**Screening crystals that contain cadmium by volume per atom**

I look among 13 crystals that contain cadmium for one with a volume per atom of 22.6 Å³ within 0.9 Å³, calculating each candidate in turn with PET-MAD-S 1.6 in UPET 0.3.1. Below, the candidates are listed with their known mean atomic mass.

```
candidate    structure  mean atomic mass (u)
Cd10Te8SeS          Cm                   113
NaCdP           P6_3mc                    55
Mg2CdHg2Te5      I-4m2                   120
Cd3Br4F2        I4/mmm                    77
Zn2Cd3HgTe6       P3m1                   120
Ga2CdS4            I-4                    54
CdPbTeSe           R3m                   132
ZnCd2HgSe4          Pc                   101
CdPd2         P6_3/mmc                   108
ZnCd2Br4F2        Immm                    72
Cd2H3F           Pn-3m                    41
Ba2CdAs2        Cmc2_1                   107
CdN4              C2/m                    34
```

For crystals that contain cadmium, a higher mean atomic mass has mostly gone with a larger volume per atom in earlier results, and this guided my choice.

I start with Cd2H3F, whose volume per atom comes out at 11.7 Å³. Too low, so next comes Cd3Br4F2 with a higher mean atomic mass of 77 u, giving 30.1 Å³. A linear estimate from the last two results points to a mean atomic mass near 62 u. The closest remaining candidate is NaCdP, at 55 u, which gives 25.3 Å³. To bring the value down, I pick Ga2CdS4, with a lower mean atomic mass (54 u), and get 22.8 Å³. With this result, the search is complete. This is the crystal I was after.